### Adjusting the biaxial strain in the (0001) plane to give LiAu2 (CdI2 type) a chosen volume per atom

The question here is at which biaxial strain in the (0001) plane the volume per atom of LiAu2 (CdI2 type) reaches 16.46 Å³, within 0.04 Å³. Calculations with PBEsol in the unnamed plane-wave code answer it. Keep in mind that we can only run the calculations at 0, +1.2, +2.4 and +3.6 %, so the answer has to be one of those settings.

I started at 0 %, which gives 15.74 Å³. The current result is too low, and stretching a crystal usually gives it more volume. Putting those two together, the next setting to try was +1.2 %. It gave 16.01 Å³. A straight line through the last two runs reaches the target at about +3.2 %. The nearest setting available is +3.6 %, which gives 16.48 Å³. This is close enough to the target of 16.46 Å³, and the search ends after three runs.